The aim was to find the pressure at which the minimum direct gap of MgZnSn2O4 (P4/nmm) came to 1.470 eV, within 0.006 eV. The runs used LDA in CP2K 2026.2. Before these calculations, the crystal structures had been relaxed with PBE+D3(BJ). Only a fixed set of settings was available for the simulations: 0, 1, 2, 3 and 4 GPa.

The first run, at 4 GPa, gave 1.422 eV.

The first run had used the setting at one end of the range, and its value came out too low. That left only settings on one side, so the next run used 2 GPa, which gave 1.472 eV. That was close enough to 1.470 eV, and the search ended after two runs.